**Finding the biaxial strain in the (001) plane that gives MgZnO2 (P-4m2) a chosen volume per atom**

Our target is a volume per atom of 11.408 Å³ for MgZnO2 (P-4m2), within 0.009 Å³. We vary the biaxial strain in the (001) plane and calculate each setting with LDA in VASP. Here the calculation accepts only a few settings, namely -3, -2, -1 and 0 %.

The first run, at 0 %, gives 11.451 Å³. The last value is too high, and stretching a crystal usually gives it more volume. So we step to -1 %, where the calculation returns 11.403 Å³. This result meets the target within the tolerance, and the search ends. For exactly 11.408 Å³, interpolation between the runs suggests about -0.90 %.